To find the pressure that brings the minimum direct gap of Al2Ga2Se3S (P3m1) to 2.210 eV (tolerance 0.020 eV), we ran a series of r2SCAN+D4 calculations in VASP 6.6.1. The crystal structures used here had previously been relaxed with PBE+D3(BJ). Within this study, runs can be made at 0, 1.5, 3 and 6 GPa and at no other setting.

Starting from 0 GPa, we obtain 2.075 eV. 3 GPa was tried next, because the first run, made at the end of the range of settings, gave a value that was too low and left candidates on one side only. It gave 2.212 eV. Since this result is within the tolerance, no further runs were needed. In total, the search took two runs.